Looking for the right shear modulus among crystals that contain cadmium

Goal: find, among 13 crystals that contain cadmium, a crystal with a shear modulus of 10.18 GPa, within 2.00 GPa. We run PBE in SIESTA on one candidate at a time. Let's start from what we have: the formation energy of every candidate, known from earlier calculations.

| candidate | structure | formation energy (eV/atom) |
|---|---|---|
| ZnCdO2 | R-3m | -1.354 |
| ZrHfCd2O6 | R3 | -2.505 |
| ZnCdHg2Te4 | I-42m | -0.296 |
| Zn4CdS5 | I-4m2 | -0.874 |
| ZnCdO2 | P4/mmm | -1.179 |
| InCdS2Br | C2/m | -0.809 |
| Cd2SeS | P-4m2 | -0.646 |
| CdCuO2 | P-4m2 | -0.859 |
| Zn3CdO4 | Pm-3m | -1.373 |
| Li3Cd | Cu3Au type | -0.175 |
| CdHg4Te5 | I-4m2 | -0.257 |
| NaCdP | P6_3mc | -0.300 |
| Cd6SeS5 | P3m1 | -0.669 |

Looking at earlier results for crystals that contain cadmium, we see that a higher formation energy usually comes with a lower shear modulus. That tells us where to look.

Our first calculation is for ZnCdO2 (P4/mmm), and it gives 60.83 GPa. Since the result is above the target, we pick Li3Cd with its higher formation energy of -0.175 eV/atom. That gives 11.43 GPa. This crystal fits, and the search ends after two runs.